Problem: for Ti2CoCu (P4/mmm), which strain along [100] under uniaxial stress brings the Fermi velocity to 2.637 ×10⁵ m/s within 0.010 ×10⁵ m/s? Each trial is a PBEsol calculation in the unnamed code. We may compute the crystal at -2, -1, 0, +1 and +2 % and at no other setting.

A first run at 0 % yields 2.764 ×10⁵ m/s.

This is too high, and one run cannot show which way to go, so a second run is made at +1 %. It gives 2.703 ×10⁵ m/s.

A linear estimate gives about +2.1 %. The nearest setting that can be run is +2 %. It gives 2.633 ×10⁵ m/s.

This matches 2.637 ×10⁵ m/s within the tolerance, which ends the search.

The table below collects each run in turn, from first to last.

```
strain (%)  mean Fermi velocity (×10⁵ m/s)
0                                    2.764
1                                    2.703
2                                    2.633
```